This entry finds the biaxial strain in the (001) plane at which the volume per atom of CoSe (NiAs type) reaches 14.429 Å³, within 0.040 Å³. Calculations with PBE in VASP 6.6.1 supply each value. Runs are possible at -2, -1, 0, +1 and +2 % only.

At 0 %, the first calculation gives 14.838 Å³.

So far the result is too high, and stretching a crystal usually gives it more volume. The next run therefore uses -1 % and yields 14.630 Å³.

By a linear estimate from the last two runs, the target lies at about -2.0 %. At the nearest setting, -2 %, the result is 14.403 Å³.

This meets the target of 14.429 Å³ within the tolerance, so no further run follows.